What biaxial strain in the (0001) plane gives Ti (hcp) a c-axis Drude plasma energy of 3.85 eV, within 0.01 eV? AM05 calculations in VASP provide the answer. Calculations are available only at -1.6, -0.8, 0, +0.8 and +1.6 %.

At 0 %, the first run gives 4.00 eV.

A second run is needed to find the direction, as the value is too high. At -0.8 % it gives 4.05 eV.

A straight line through the last two runs reaches the target at about +2.40 %. The nearest available setting, +1.6 %, gives 3.85 eV.

This is within the tolerance, so the search ends after three runs.

The following table gives every run in the sequence in which it was carried out.

\begin{tabular}{lr}
\hline
strain (\%) & c-axis Drude plasma energy (eV) \\
\hline
0 & 4.00 \\
-0.8 & 4.05 \\
1.6 & 3.85 \\
\hline
\end{tabular}